At what biaxial strain in the (001) plane does the density of Ba2YNbO6 (Fm-3m) equal 5.99 g/cm³ to within 0.01 g/cm³? This is determined by r2SCAN calculations in VASP. Runs can be performed at 0, +0.8, +1.6 and +2.4 %, and at no other setting.

A first calculation at 0 % returns 6.06 g/cm³.

The current result is too high, and stretching a crystal usually lowers its density. The search therefore moves to +0.8 %. Result: 5.99 g/cm³. The tolerance is met, and no further runs are needed. The search took two runs.